The target is a mean nearest-neighbour distance of 2.07 Å for Sc2Al2InN5 (C2/m), with a tolerance of 0.01 Å. The thickness of a film with (100) faces is varied, and each setting is calculated with SevenNet-l3i5 in SevenNet 0.13.0. Only the values 4.4, 8.8, 13.2 and 17.6 Å can be sampled in the calculations.

The search begins at 4.4 Å, which gives 1.95 Å. Run one used the outermost setting, and the value came out too low. The remaining settings are all on one side. The search moved to 13.2 Å. This run gave 2.05 Å. The last change helped but fell short. At 17.6 Å, further along, the result is 2.07 Å. This result lies close enough to the target of 2.07 Å. The search stops after three runs.